Biaxial strain in the (100) plane and the maximum zone-centre phonon frequency without LO shift of LiH2ClO (Cmcm)

Problem: determine the biaxial strain in the (100) plane that gives LiH2ClO (Cmcm) a maximum zone-centre phonon frequency without LO shift of 3526.50 cm⁻¹ ± 0.80 cm⁻¹. Method: r2SCAN, as run in the unnamed plane-wave code. The setting can take only the values -0.75, 0, +0.75 and +1.5 %, and each run uses one of these.

We begin at −0.75 %, which yields 3515.47 cm⁻¹.

Since the first run sat at the end of the available range and fell short of the target, the remaining candidates all lie on one side. +0.75 % is taken next and yields 3526.35 cm⁻¹.

This is within the tolerance, so the search ends.